This search looks for a crystal with a work function of 4.10 eV, within 0.03 eV, among 9 films that contain titanium. Each candidate is calculated separately with r2SCAN as implemented in the unnamed plane-wave code.

The table below lists the mean nearest-neighbour distance of each candidate, taken from earlier calculations.

| candidate | crystal structure | film | mean nearest-neighbour distance (Å) |
|---|---|---|---|
| Hf2TiC3(110) | I4/mmm | 6.8 Å | 2.20 |
| TiAl4Mo(001) | C2/m | 6.0 Å | 2.67 |
| TiSiGe(001) | C2/c | 4.4 Å | 2.50 |
| ZrTiSi2Ge2(110) | F222 | 11.0 Å | 2.58 |
| Zr3TiN2(010) | Amm2 | 11.5 Å | 2.17 |
| Ti2Mo5(001) | C2/m | 13.9 Å | 2.62 |
| Ti4AlRu5(101) | P4/mmm | 6.0 Å | 2.44 |
| TiAu4(101) | I4/m | 10.1 Å | 2.74 |
| TiAl2(010) | Cmmm | 12.2 Å | 2.72 |

Within films that contain titanium, earlier results associate a larger mean nearest-neighbour distance mostly with a larger work function, which guides the choice. For the first candidate, Ti4AlRu5(101), the work function comes out as 3.56 eV. The result is too low. The next candidate therefore has a larger mean nearest-neighbour distance: TiAl4Mo(001), at 2.67 Å, which gives 4.19 eV. The last two results, taken on a straight line, reach the target at a mean nearest-neighbour distance of approximately 2.64 Å. The candidate closest to this value is Ti2Mo5(001) (2.62 Å), for which the result is 3.79 eV. The search ends without a match. Given the results so far and the rule that guided the search, the wanted crystal should have a mean nearest-neighbour distance between 2.62 Å and 2.67 Å, yet none of the untried candidates falls in that interval. The closest result was that of TiAl4Mo(001), at 4.19 eV.